The question is which share of Ba replaced by Sr gives Ba5Ta2Nb2O15 (P-3m1) a lattice parameter a of 5.755 Å, to within 0.007 Å, and it is answered by SevenNet-l3i5+D3(BJ) calculations in SevenNet. Calculations are available only at 0, 40, 60, 80 and 100 %, so the answer has to be chosen from among these settings.

The search opens with a run at 80 %, which gives 5.719 Å. Since the result is too low and a single point gives no direction, a second run at 100 % is needed. It yields 5.689 Å. A straight line through the last two runs reaches the target at about 56 %. The nearest available setting is 60 %, which gives 5.752 Å. That is close enough to the target, and the search is complete after three runs.